This section asks one question. What strain along [001] under uniaxial stress gives CsAu (CsCl type) a volume per atom of 36.07 Å³, within 0.02 Å³? Runs with PBEsol in VASP 6.6.1 settle it. We can compute results at -3.6, -2.4, -1.2 and 0 %, and at no other setting.

The search begins at 0 %, with a result of 36.22 Å³. A value that is too high calls for a change of setting. Since stretching a crystal usually gives it more volume, the change went toward -1.2 %. This gave 36.08 Å³. This matches the target within the tolerance, so the search ends after two runs.